## Picking one of the crystals that contain scandium by its formation energy

We have 13 crystals that contain scandium. We want one with a formation energy of -2.5259 eV/atom, give or take 0.1000 eV/atom. Each candidate is calculated separately with WC in GPAW. Earlier calculations give the volume per atom of each candidate. The table below lists these values.

```
candidate,structure,volume per atom (Å³)
ScAl2InO6,R3,10.04
Sc3C2Br,P-3m1,15.32
Sc3C2I,P-3m1,16.51
YScO3,P3m1,12.04
LiSc2Co,Heusler,16.08
ScPdAs,half-Heusler,18.59
ScPO4,Cmmm,9.56
ScAlAs2,P4/mmm,19.37
LuScO3,P3m1,11.72
ScPSe2S2,C2,23.85
Sc3InN,Pm-3m,17.21
Sc3C2Cl,P-3m1,14.56
ScGa2InO6,P-6m2,11.47
```

Here is a useful pattern from earlier results. Among crystals that contain scandium, the formation energy is mostly higher when the volume per atom is larger. This guides the search.

Let us begin with ScPdAs. Its formation energy is -1.0683 eV/atom. The result is above what we want. We turn to Sc3C2Cl, which has a smaller volume per atom of 14.56 Å³. Its calculation gives -1.0850 eV/atom. The value lies above the target. The next candidate should have a smaller volume per atom. ScPO4 has 9.56 Å³, and it gives -2.5087 eV/atom. This crystal fits. The search is over.